## Ag (fcc): adjusting share of Ag replaced by Au to reach a set volume per atom

Goal: a volume per atom of 17.03 Å³ (within 0.02 Å³) for Ag (fcc), reached by changing the share of Ag replaced by Au. Calculations were done with PBEsol in the unnamed plane-wave code. Calculations could be set up at 0, 25, 50, 75 and 100 % and at no other settings.

The first run, at 75 %, gave 16.87 Å³.

Too low. With only one point the direction was unclear, so we ran a second calculation at 25 %, which gave 16.69 Å³.

The value moved away from the target, and the next run was placed on the other side, at 100 %. It gave 17.02 Å³.

The value was within the tolerance, so we stopped after three runs.